Reaching a chosen work function in ZrSnSe4 (single layer) by adjusting the biaxial strain in its plane

This work finds, by PBE calculations with VASP, the biaxial strain in its plane for which the work function of ZrSnSe4 (single layer) equals 5.924 eV to within 0.010 eV. Within this study, simulations are restricted to -1.5, -0.75, 0, +0.75 and +1.5 %.

The first run, at −1.5 %, gives 5.739 eV. With the first run at an extreme setting falling short of the target, the search continues only toward the remaining side. At 0 %, the value is 5.870 eV.

Linear estimation from the last two points suggests about +0.62 %, so +0.75 % is run next, yielding 5.931 eV. Agreement with the target of 5.924 eV is within the tolerance, which concludes the search after three runs.